One candidate at a time, the minimum direct gap of 10 films with (10-10) faces that contain sulfur is calculated with PBEsol in VASP 6.6.1 until one comes to 0.860 eV within 0.030 eV. The mean nearest-neighbour distance of each candidate, from earlier calculations, is listed below.

```json
[
  {"candidate": "GaInS3(10-10)", "crystal structure": "R32", "film": "5.5 Å", "mean nearest-neighbour distance (Å)": 2.297},
  {"candidate": "HgS(10-10)", "crystal structure": "P6_3mc", "film": "3.6 Å", "mean nearest-neighbour distance (Å)": 2.360},
  {"candidate": "Cd3Hg3TeSe2S3(10-10)", "crystal structure": "P31m", "film": "12.8 Å", "mean nearest-neighbour distance (Å)": 2.543},
  {"candidate": "Cd2SeS(10-10)", "crystal structure": "P6_3mc", "film": "11.0 Å", "mean nearest-neighbour distance (Å)": 2.507},
  {"candidate": "ScAl5SeC3S2(10-10)", "crystal structure": "–", "film": "10 Å, Sc at the surface", "mean nearest-neighbour distance (Å)": 2.036},
  {"candidate": "Cd3Se2S(10-10)", "crystal structure": "–", "film": "11 Å, S at the surface", "mean nearest-neighbour distance (Å)": 2.534},
  {"candidate": "Zn3Te2S(10-10)", "crystal structure": "–", "film": "11 Å, S at the surface", "mean nearest-neighbour distance (Å)": 2.448},
  {"candidate": "CdHgS2(10-10)", "crystal structure": "P6_3mc", "film": "7.2 Å", "mean nearest-neighbour distance (Å)": 2.444},
  {"candidate": "Cd3Te2S(10-10)", "crystal structure": "–", "film": "12 Å, S at the surface", "mean nearest-neighbour distance (Å)": 2.639},
  {"candidate": "Pb6SeS5(10-10)", "crystal structure": "P-3m1", "film": "10.9 Å", "mean nearest-neighbour distance (Å)": 2.756}
]
```

The choice is guided by earlier results for films with (10-10) faces that contain sulfur: where the mean nearest-neighbour distance is larger, the minimum direct gap is mostly smaller.

1. The search starts with Cd3Hg3TeSe2S3(10-10), which gives 0.745 eV.
2. That is too low. The next candidate has a smaller mean nearest-neighbour distance: Cd2SeS(10-10) (2.507 Å), which gives 0.867 eV.

The result is close enough to the target, and the search among crystals stops here.